The aim was to find the strain along [111] under uniaxial stress at which the volume per atom of LiH (rock salt) reached 7.784 Å³, within 0.010 Å³. This was determined by calculations with PET-OMAD-S in UPET. The runs were restricted to the following settings: -1.6, -0.8, 0, +0.8 and +1.6 %.

A first calculation at 0 % yielded 7.802 Å³. The value so far was too high. Since stretching a crystal usually gives it more volume, the next run used −1.6 %, which gave 7.699 Å³. Next came −0.8 %, between −1.6 % and 0 %, whose results lay on either side of the target. It gave 7.751 Å³. No setting met the tolerance. The target of 7.784 Å³ fell between the results for the neighbouring settings −0.8 % and 0 %, yet both missed it. 0 % came closest, at 7.802 Å³. Linear interpolation between the two placed the target at about −0.28 %.